The question now is at which strain along [001] under uniaxial stress the minimum direct gap of YBi2ClO4 (P4/mmm) reaches 1.817 eV, to within 0.008 eV. I answer it with PBE calculations in VASP. For this question I work with the settings 0, +0.75, +1.5 and +2.25 % only, because those are the ones at which a run can be done.

At 0 % I obtain 1.661 eV. My first run used a setting at one end of the range, and the value came out too low. That leaves settings on one side only, so I try +0.75 % next, which gives 1.716 eV. A straight line through the last two runs reaches the target at about +2.13 %. The nearest setting available is +2.25 %, which gives 1.818 eV. This is close enough to the target of 1.817 eV, and the search ends after three runs.